## Finding a crystal with a set volume per atom among crystals that contain tin

Using PET-OMat-S+D3(BJ) in UPET 0.3.1, I calculate the volume per atom of one candidate at a time, looking among 14 crystals that contain tin for a value of 11.94 Å³ within 0.70 Å³.

Each candidate's mean atomic mass is known in advance. The table gives it.

\begin{tabular}{lrr}
\hline
candidate & structure & mean atomic mass (u) \\
\hline
SiGeSn2O8 & Pmmm & 38.84 \\
Mg2SiSnN4 & I-42m & 31.43 \\
SnO2 & Fd-3m & 50.24 \\
ZrHfSn4Se4S8 & Cm & 73.16 \\
ScSn2BiO6 & Imm2 & 58.73 \\
Sn3Se4S2 & Cm & 81.79 \\
SnSiO4 & Cmmm & 35.13 \\
SnSeS & Pm & 76.58 \\
CsKSn2Cl6 & P4/mmm & 62.21 \\
ZrSn3Se8 & P-3m1 & 89.93 \\
SnO & Cmce & 67.35 \\
Pt2SnS6 & P-3m1 & 77.91 \\
Ba2SrZr2SnO9 & P3m1 & 53.83 \\
Mg2ZnSnO4 & I4mm & 37.09 \\
\hline
\end{tabular}

Within crystals that contain tin, earlier results link a higher mean atomic mass to a larger volume per atom in most cases. I let this steer the search.

Starting with CsKSn2Cl6, I obtain 34.00 Å³.

That is too high, so I turn to a crystal with a lower mean atomic mass: Mg2SiSnN4, at 31.43 u. It gives 12.10 Å³.

This crystal fits the requirement. Search complete.